## Finding the biaxial strain in the (111) plane that gives AlRu (CsCl type) the Drude plasma energy I want

To find the biaxial strain in the (111) plane at which AlRu (CsCl type) has a Drude plasma energy of 8.108 eV (within 0.009 eV), I ran a series of r2SCAN calculations with the unnamed plane-wave code. We can run the calculation at -2.25, -1.5, -0.75 and 0 % and at no other setting.

The search begins at 0 %, which gives 8.025 eV. The first run used the setting at the very end of the range, and its result was too low, so the search continued with the settings on the only side left, beginning with −0.75 %. It gave 8.113 eV. This is close enough to the target of 8.108 eV, and the search ends after two runs.